This section determines, by calculation with r2SCAN in VASP, the biaxial strain in the (001) plane that gives NbW4Mo2 (Cm) a volume per atom of 16.67 Å³ to within 0.04 Å³. At settings other than -1.5, 0, +1.5 and +3 %, no runs could be done.

Starting at 0 %, one obtains 16.12 Å³. It is known that stretching a crystal usually gives it more volume. With the current value too low, the search therefore moves to +1.5 %, where the result is 16.40 Å³. A straight line fitted through the two latest points meets the target near +2.9 %. The closest setting available, +3 %, yields 16.70 Å³. The result therefore agrees with the target of 16.67 Å³ within the tolerance, and no further run is needed.

The following table records each run in the sequence in which it was made.

| strain (%) | volume per atom (Å³) |
|---|---|
| 0 | 16.12 |
| 1.5 | 16.40 |
| 3 | 16.70 |